Finding the strain along [001] under uniaxial stress that gives ZrO2 (P4_2/nmc) a chosen volume per atom

Using PBE in GPAW 26.7.0, we look for the strain along [001] under uniaxial stress that brings the volume per atom of ZrO2 (P4_2/nmc) to 11.40 Å³, within 0.01 Å³. We treat the settings as a discrete list: -0.5, 0, +0.5 and +1 %. A run at any value outside this list is not possible.

The first run, at 0 %, gives 11.44 Å³.

The last value is too high, and stretching a crystal usually gives it more volume. So we step to -0.5 %, where the calculation returns 11.40 Å³. We are now within the tolerance, so no further run is needed. The search takes two runs in total.